Calculations with PBE in CP2K were made for one candidate after another, to find among 11 crystals of space group C2/m that contain sulfur one with an effective hole mass of 0.43 mₑ within 0.06 mₑ.

Values of the band gap, taken from earlier calculations, were available for all candidates and are listed below.

```
candidate  band gap (eV)
Pb2SO5              3.10
Cd2SeSO8            1.78
K2LaLuS4            2.31
LaLuTl2S4           1.63
Li2ScBiS4           1.59
TlAu3S2             0.73
Rb2LaLuS4           2.29
RbKLa2S4            2.50
TaPb2BiS6           0.47
Cs2LaLuS4           2.25
Pb6SeS5             0.41
```

In earlier results for crystals of space group C2/m that contain sulfur, those with a larger band gap had mostly shown a larger effective hole mass. The candidates were selected on this basis. First, Rb2LaLuS4 was calculated, giving 0.61 mₑ. The value lay above the target. Cd2SeSO8, with a smaller band gap of 1.78 eV, was calculated next and gave 1.79 mₑ. Contrary to the rule of thumb, Cd2SeSO8 gave a result further from the target. The band gap evidently did not decide everything, and the search continued. Since the value was above the target, the search moved to a smaller band gap with Pb6SeS5, at 0.41 eV, which gave 0.13 mₑ. A linear estimate from the last two results placed the target near a band gap of 0.66 eV. The closest remaining candidate was TlAu3S2, at 0.73 eV, which gave 1.01 mₑ. A straight line through the last two results put the target at a band gap of about 0.52 eV. Of the remaining candidates, TaPb2BiS6 (0.47 eV) came nearest and gave 0.40 mₑ. This crystal met the tolerance, and the search stopped after five runs.